For Sn (diamond), we seek the biaxial strain in the (111) plane giving an in-plane stress of 0.555 GPa, with a tolerance of 0.100 GPa, from GFN1-xTB calculations carried out in tblite. Calculations are available only at -1, -0.5, +0.5 and +1 %.

A first run at -1 % returns -1.024 GPa. The value so far is too low. Since more stretching needs more tensile stress, the next run used -0.5 %, which gave -0.510 GPa.

A straight line through the last two runs reaches the target at about +0.54 %. The nearest available setting, +0.5 %, gives 0.512 GPa. The target of 0.555 GPa is thus met within the tolerance, and the search stops here.